Consider Pb6Se5S (C2/m). Calculations with SevenNet-l3i5 in SevenNet 0.13.0 are used to find the pressure at which its lattice parameter b equals 12.821 Å, to within 0.020 Å. In this exercise the calculations can be carried out only at the settings 0, 1, 2 and 4 GPa, so the answer must be chosen from among these values.

At 0 GPa, the starting point, the result is 13.121 Å. At this stage the value is too high. It is known that pressure usually shortens the lattice parameters, and so the setting 1 GPa should bring the value closer to the target. The run gives 13.032 Å. Drawing a straight line through the last two results, we expect the target near 3.4 GPa. We therefore run at 4 GPa, the closest setting available, and obtain 12.807 Å. The result lies within the tolerance, and the search for 12.821 Å is complete after three runs.

The following table brings the runs together in the order in which they were made, so the steps of the exercise can be followed at a glance.

```
pressure (GPa)   b (Å)
0               13.121
1               13.032
4               12.807
```